# Adjustment of strain along [111] under uniaxial stress to a target uniaxial stress in LiTi4CuS8 (F-43m)

The question is at which strain along [111] under uniaxial stress the uniaxial stress of LiTi4CuS8 (F-43m) reaches -1.78 GPa, within 0.20 GPa. It is answered by calculations with PBE in the unnamed plane-wave code. At settings other than -2, -1, +1 and +2 %, no runs could be done.

The first run, at +1 %, gives 0.91 GPa. It is known that more stretching needs more tensile stress. With the current value too high, the search therefore moves to -2 %, where the result is -1.79 GPa.

This lies within the tolerance, and the search ends after two runs. A value of exactly -1.78 GPa corresponds, by interpolation, to about -1.99 %.